Goal: find, among 9 films with (001) faces, a crystal whose ionisation energy is within 0.100 eV of 5.855 eV. The ionisation energy of each candidate is calculated separately with HSE06 in the unnamed code.

The candidates and their band gaps, as obtained in earlier calculations, are as follows.

| candidate | crystal structure | film | band gap (eV) |
|---|---|---|---|
| ZnGeO3(001) | Pnma | 5.0 Å | 3.256 |
| Nb2Cu3O8(001) | P-1 | 11.5 Å | 3.007 |
| Sr3SiO(001) | Pnma | 7.0 Å | 0.504 |
| NbGaO4(001) | P2/c | 7.4 Å | 4.269 |
| CuWO4(001) | P2/c | 7.5 Å | 2.962 |
| Ba2CuP2O8(001) | C2/m | 6.6 Å | 3.654 |
| BaTiS4(001) | C2/c | 11.1 Å | 2.265 |
| AlSiP3(001) | Pnma | 9.1 Å | 0.832 |
| Ag2SO3(001) | P2_1/c | 14.1 Å | 3.708 |

For films with (001) faces, earlier results indicate that the ionisation energy is mostly higher where the band gap is larger. The choice of candidates follows this trend. The search begins with Sr3SiO(001), which gives 2.101 eV. Since the value is below the target, the next candidate has a larger band gap: CuWO4(001) at 2.962 eV, giving 9.073 eV. Joining the last two results by a straight line gives a band gap of roughly 1.827 eV. Among those left, BaTiS4(001) is nearest at 2.265 eV. It yields 5.792 eV. With this result the crystal in question is found, after three runs.